## Searching crystals of space group C2/m for a target mean nearest-neighbour distance

We seek, among 13 crystals of space group C2/m, a crystal whose mean nearest-neighbour distance equals 2.985 Å to within 0.040 Å. Each candidate is computed in turn with MACE-MPA-0+D3(BJ) in MACE. The table below lists the known mean atomic mass of every candidate.

```
candidate   mean atomic mass (u)
TaNO                        70.3
In2Si2O7                    36.2
Na2ZnSnO4                   36.8
InCuBr4                     83.0
AlIn4N5                     55.6
Bi2Sb2Te5S                 133.2
YGaO3                       41.3
Y2ScCu3O6                   42.5
CsLuS2O8                    41.7
AlIn3Cu4O8                  47.1
SiGe3O8                     31.2
ZrHf4Se10                  106.3
Mg2ZnCl6                    36.3
```

Among crystals of space group C2/m, a higher mean atomic mass has mostly gone with a larger mean nearest-neighbour distance in earlier results. The choice of candidates follows this trend.

The first candidate, AlIn3Cu4O8, gives a mean nearest-neighbour distance of 1.917 Å. Since the value is too low, Bi2Sb2Te5S is tried next, having a higher mean atomic mass of 133.2 u. It yields 3.012 Å. After two runs, Bi2Sb2Te5S is found to give 3.012 Å, which meets the target.